Which of the crystals of space group Pm has the wanted bulk modulus?

Among 12 crystals of space group Pm, the one with a bulk modulus of 40 GPa is to be found, to within 7 GPa. The candidates are calculated one at a time in MACE with MACE-MPA-0. Earlier calculations have provided the volume per atom of all candidates. They are collected in the following table.

\begin{tabular}{lr}
\hline
candidate & volume per atom (Å³) \\
\hline
MgHg5Se3S3 & 28.39 \\
NiPt5SiGe2 & 14.93 \\
TiPt3Si3Ge & 15.64 \\
ZnCd2NiSe4 & 25.54 \\
Nb3Pd4WSi4 & 14.67 \\
Zr3MoSi4 & 16.80 \\
Sc2AlGa3N6 & 10.20 \\
Mn3Cu2AuSn2 & 15.89 \\
ZrHfTi2Mo2N6 & 10.72 \\
Zn3Ag3GeSn & 18.18 \\
NiPtRu2Si4 & 13.79 \\
NiCuAg4Sn2 & 17.49 \\
\hline
\end{tabular}

Earlier results for crystals of space group Pm show that those with a larger volume per atom mostly have a lower bulk modulus. This is used to guide the choice of the next candidate.

The search is started with ZrHfTi2Mo2N6. Its bulk modulus comes out as 244 GPa. This result is too high, so a crystal with a larger volume per atom is chosen next: MgHg5Se3S3, whose volume per atom is 28.39 Å³. It gives 44 GPa. Since the result is close enough to the target, 40 GPa, this crystal is taken as the answer.